## Finding the strain along [001] under uniaxial stress that gives TiO2 (I4_1/amd) a chosen maximum zone-centre phonon frequency without LO shift

We seek the strain along [001] under uniaxial stress at which TiO2 (I4_1/amd) has a maximum zone-centre phonon frequency without LO shift of 592.14 cm⁻¹, to within 0.50 cm⁻¹, and we use PBE in VASP 6.6.1 to find it. The calculations cover only the settings -2.25, -1.5, -0.75 and 0 %.

At 0 %, the starting point, the calculation yields 601.37 cm⁻¹. With the first run at the outermost setting and its value too high, all remaining settings lie on a single side. The calculation therefore continues with -1.5 %, which yields 595.57 cm⁻¹. A straight line through the two latest runs meets the target near -2.39 %. The closest setting on offer is -2.25 %. It returns 591.99 cm⁻¹. This lies within the tolerance, and the search ends after three runs.

The table below collects the runs just described and keeps the order in which they were carried out.

| strain (%) | max. phonon at Γ, no LO shift (cm⁻¹) |
|---|---|
| 0 | 601.37 |
| -1.5 | 595.57 |
| -2.25 | 591.99 |